Adjusting strain along [1-100] under uniaxial stress to reach a target volume per atom for NbN (WC type)

This search looks for the strain along [1-100] under uniaxial stress at which the volume per atom of NbN (WC type) equals 11.000 Å³ within 0.010 Å³. Each run is a PBE calculation in CP2K. Runs are possible at 0, +1, +2 and +3 %, and at no settings outside this list.

The run at 0 % comes first and gives 10.944 Å³.

At this point the result was too low. It is known that stretching a crystal usually gives it more volume, so the next run used +1 % and gave 11.006 Å³.

That is within the tolerance, so the search stops here.